For LiTiS2 (P-3m1), the question is which biaxial strain in the (11-20) plane gives a Drude plasma energy of 3.94 eV, to within 0.01 eV. It is answered with PBEsol calculations in the unnamed code. The choice of setting is confined to -0.8, 0, +0.8 and +1.6 %.

The first run, at 0 %, gives 3.89 eV.

As the value is too low and the direction is not yet known, the next run is at −0.8 %. It yields 3.94 eV. The result is close enough to the target, and no further runs are needed.